The task is to find, among 13 crystals that contain copper, a crystal with a maximum atomic spin moment of 6.67 μB, within 0.20 μB. We calculate the maximum atomic spin moment for one candidate after another, with PBE+U in VASP 6.6.1. The following table gives the volume per atom for each candidate, as obtained in earlier calculations.

| candidate | structure | volume per atom (Å³) |
|---|---|---|
| ZnFe4CuO8 | R3m | 10.98 |
| Co5Cu3O8 | C2/m | 10.13 |
| VMnCuO4 | Cmcm | 12.12 |
| LiV2CuO4 | Imma | 9.82 |
| Cs3MnCuO4 | Cmcm | 22.02 |
| Gd2Cu2Pb | P4/mbm | 22.73 |
| Gd3Cu3Sb4 | I-43d | 22.62 |
| Rb2FeCuF6 | I4/mmm | 16.05 |
| Eu4Ga8In8Cu3 | P4/mmm | 22.59 |
| VCuAgO4 | Pnma | 12.58 |
| CoCuAsO4 | Cmcm | 11.48 |
| CoCuW2O8 | C2/c | 11.44 |
| V2MnCu6F18 | P-3m1 | 13.03 |

The choice is guided by what earlier results show for crystals that contain copper. Within this group, a larger volume per atom mostly comes with a larger maximum atomic spin moment.

For VCuAgO4, the first crystal we calculate, the maximum atomic spin moment is 0.48 μB. Since the value is too low, the next candidate should have a larger volume per atom. We take Gd2Cu2Pb, with 22.73 Å³, which gives 6.98 μB. A linear estimate gives a volume per atom of about 22.25 Å³. Among the remaining candidates, Cs3MnCuO4 comes closest at 22.02 Å³. It gives 3.80 μB. This is too low, so we turn to a crystal with a larger volume per atom: Gd3Cu3Sb4, whose volume per atom is 22.62 Å³. It gives 6.92 μB. We are above the target, and a crystal with a smaller volume per atom comes next: Eu4Ga8In8Cu3, at 22.59 Å³. Its result is 6.71 μB. This is close enough to the target, so we have found the crystal in question.